Calculations with MACE-MPA-0 in MACE 0.3.16 were run on 12 crystals of space group P-42m, one at a time, to find one whose elastic constant C33 reached 182 GPa within 8 GPa. The formation energy of each candidate was already known from earlier calculations:

```
candidate   formation energy (eV/atom)
AlGaIn2P4                      -0.3656
Ga2FeTe4                       -0.2058
Si6SnPb                         0.2056
AlGaB2As4                      -0.0147
Si6SnC                          0.2448
Sc2Ga5InN8                     -0.6624
ScAl2GaN4                      -1.1950
AlGaIn2As4                     -0.3112
Au8SO3                         -0.0297
AlGaIn2N4                      -0.4251
Hf2TiNbO8                      -3.2836
AlGaIn2Sb4                     -0.1374
```

Previous results for crystals of space group P-42m had shown that the elastic constant C33 was mostly lower where the formation energy was higher. This was used to pick candidates.

1. The first crystal calculated was Au8SO3, with a result of 81 GPa.
2. Since the value was too low, the next candidate needed a lower formation energy. Sc2Ga5InN8, at -0.6624 eV/atom, was run and gave 177 GPa.

That matched the target of 182 GPa within the tolerance, and the search among crystals stopped here.